Which of 14 crystals that contain carbon has a maximum zone-centre phonon frequency without LO shift of 590.4 cm⁻¹, within 10.0 cm⁻¹? The maximum zone-centre phonon frequency without LO shift is computed one candidate at a time with PET-MAD-S 1.6 in UPET. Previous calculations provide the mean nearest-neighbour distance for each candidate, listed below.

| candidate | mean nearest-neighbour distance (Å) |
|---|---|
| VGaC2 (R3m) | 1.9068 |
| TiTa5C6 (Pmmm) | 2.2104 |
| HfSiC2 (Pm) | 1.9486 |
| Ge5C7 (Cm) | 1.7555 |
| Hf2TaC3 (P-3m1) | 2.2723 |
| HfTi2CN2 (Immm) | 2.1695 |
| Nb4As3C (P3m1) | 2.5053 |
| WMoC (R3m) | 2.1391 |
| V4SiC3 (P6_3/mmc) | 2.0990 |
| TiNb4C2N3 (R3m) | 2.1858 |
| Zr4Al2CN (P-3m1) | 2.4598 |
| HfVCN (R3m) | 2.1504 |
| Ti3CN2 (Cmmm) | 2.1278 |
| Ca3Hf3Ge2C2 (P-4m2) | 2.4460 |

The choice uses a trend from earlier results for crystals that contain carbon: where the mean nearest-neighbour distance is larger, the maximum zone-centre phonon frequency without LO shift is mostly lower.

The first candidate is HfSiC2, with a maximum zone-centre phonon frequency without LO shift of 899.5 cm⁻¹. Too high. A larger mean nearest-neighbour distance should help, so Ca3Hf3Ge2C2 (2.4460 Å) comes next and yields 679.3 cm⁻¹. Since the value is too high, the next candidate is Nb4As3C, whose mean nearest-neighbour distance is larger (2.5053 Å). Result: 589.5 cm⁻¹. That is the one, so no further candidates need to be checked.